A search was made for the share of Pt replaced by Ni that brought the formation energy of PtAs2 (Pa-3) to −0.50 eV/atom, within 0.02 eV/atom, using calculations with r2SCAN in VASP 6.6.1. Runs were possible only at the following settings: 0, 25, 50, 75 and 100 %.

The first run, at 0 %, gave −0.61 eV/atom. Because the opening run sat at an extreme of the range and its result fell short of the target, the search continued from the one side left open. Setting 50 % was tried next and yielded −0.42 eV/atom. From a linear estimate based on the last two runs, the target was expected at about 29 %. The next run, at 25 %, gave −0.51 eV/atom. This value satisfied the tolerance set for the target, and the search finished after three runs in total.